The task is to find which of 16 crystals of space group Cmmm has a density of 9.1 g/cm³, to within 0.3 g/cm³. The density is calculated for one candidate at a time with PET-MAD-S 1.6 in UPET 0.3.1.

Known values of mean atomic mass for the candidates are as follows.

| candidate | mean atomic mass (u) |
|---|---|
| WMoO4 | 57.3 |
| NaAsF4 | 29.0 |
| TiWC | 81.2 |
| TiTaMo4 | 102.1 |
| HfSnO4 | 60.2 |
| La2TaAlO7 | 54.3 |
| TaBiO4 | 75.7 |
| TaNb3N4 | 64.5 |
| ZrTi2NbN4 | 42.0 |
| AlAg | 67.4 |
| Tl4Br3Cl | 136.6 |
| Lu3InN4 | 87.0 |
| Ta3WC4 | 96.8 |
| TaMo | 138.4 |
| ZrTiN2 | 41.8 |
| ZnHgF4 | 57.0 |

Past results for crystals of space group Cmmm suggest that a higher mean atomic mass mostly means a higher density, and this is used to guide the search.

First candidate: La2TaAlO7, giving a density of 6.3 g/cm³. This is below the target, so a crystal with a higher mean atomic mass was chosen next: Lu3InN4, whose mean atomic mass is 87.0 u. It gives 11.1 g/cm³. The straight line through the two latest results meets the target at a mean atomic mass of about 73.4 u. Among the remaining crystals TaBiO4, with 75.7 u, is closest, and its result is 8.9 g/cm³. That matches the target of 9.1 g/cm³, so this is the crystal being looked for.